# Finding the pressure that gives Al (fcc) the wanted Fermi velocity

At which pressure does the Fermi velocity of Al (fcc) reach 15.75 ×10⁵ m/s, within 0.04 ×10⁵ m/s? I answer this question with r2SCAN calculations in GPAW 26.7.0. For this question, I am limited to 0, 4, 8, 12 and 16 GPa.

I start with a run at 0 GPa and obtain 15.34 ×10⁵ m/s. At the extreme setting I started from, the result was too low. With just one direction left open, 8 GPa is next, and it gives 15.51 ×10⁵ m/s.

A straight line through the last two runs reaches the target at about 19.3 GPa. The nearest setting available is 16 GPa, which gives 16.06 ×10⁵ m/s. A linear estimate based on the last two runs gives about 11.5 GPa. Since 12 GPa is the nearest setting available, I run it and find 15.77 ×10⁵ m/s. That meets the tolerance, and the search is complete.